This section finds, by EAM calculations in LAMMPS 22 Jul 2025, the pressure at which the lattice parameter c of AgAu4Pd (P-6m2) comes within 0.0050 Å of 5.3834 Å. Calculations are available only at 0, 3, 6, 9 and 12 GPa.

At 0 GPa, the calculation yields 5.4843 Å. It is known that pressure usually shortens the lattice parameters. As the value so far is too high, the search continued with 6 GPa. The result was 5.4236 Å. By a linear estimate from the two latest runs, the target lies at about 10.0 GPa. The run is made at 9 GPa, the nearest possible setting, and gives 5.3972 Å. The value moved toward the target without reaching it, so the setting is taken further, to 12 GPa. Result: 5.3720 Å. No setting meets the tolerance. The neighbouring settings 9 GPa and 12 GPa bracket the target 5.3834 Å, but neither result is close enough. The closest is 12 GPa, with 5.3720 Å. Linear interpolation between the two results reaches the target at about 10.6 GPa.

The table below gives every run in chronological order.

| pressure (GPa) | c (Å) |
|---|---|
| 0 | 5.4843 |
| 6 | 5.4236 |
| 9 | 5.3972 |
| 12 | 5.3720 |